The task was to identify which of 11 crystals that contain germanium has an effective electron mass of 0.352 mₑ within 0.020 mₑ. The effective electron mass was computed successively for individual candidates with PBEsol in GPAW.

For each candidate, the band gap is already available from earlier calculations and is given in the table below.

| candidate | structure | band gap (eV) |
|---|---|---|
| ZrSi2GeO8 | C2/m | 2.99 |
| GePbN2O | Cm | 0.46 |
| Zn3CdSi2Ge2O12 | P1 | 2.43 |
| ZnSi2GeO6 | R3 | 3.14 |
| Li8SiGeO8 | Amm2 | 4.37 |
| HfGeO4 | Pc | 3.65 |
| TaAlGe2O6 | Fm-3m | 2.00 |
| Si4GeSnN8 | P1 | 2.77 |
| Ge3SnO8 | Cmmm | 1.13 |
| Ge2Sn2TeSeS2 | P1 | 0.32 |
| SiGe2SnO8 | Pmmn | 1.68 |

Earlier results establish a tendency within crystals that contain germanium: those with a larger band gap mostly have a larger effective electron mass. The candidates were chosen with this in mind. The calculation for Zn3CdSi2Ge2O12, taken first, gives 0.256 mₑ. The value lies below the target. The next candidate, ZrSi2GeO8, has a larger band gap of 2.99 eV and gives 0.779 mₑ. A straight line through the two most recent results meets the target at a band gap near 2.53 eV. The nearest remaining candidate, Si4GeSnN8 with 2.77 eV, gives 0.347 mₑ. This agrees with the target of 0.352 mₑ within the tolerance, so this crystal is the one sought, identified after three runs.